This section looks for the biaxial strain in the (001) plane at which the volume per atom of CoPt7 (Fm-3m) comes to 14.358 Å³ (to within 0.020 Å³). The calculations use PBEsol in the unnamed plane-wave code. A run may be requested at -2, -1, 0, +1 and +2 %, but not at any other setting.

At 0 %, the starting point, the result is 14.602 Å³.

So far the result is too high. Given that stretching a crystal usually gives it more volume, the setting on the side indicated is -2 %, and it yields 14.360 Å³. The value lies inside the tolerance, so the search finishes with two runs.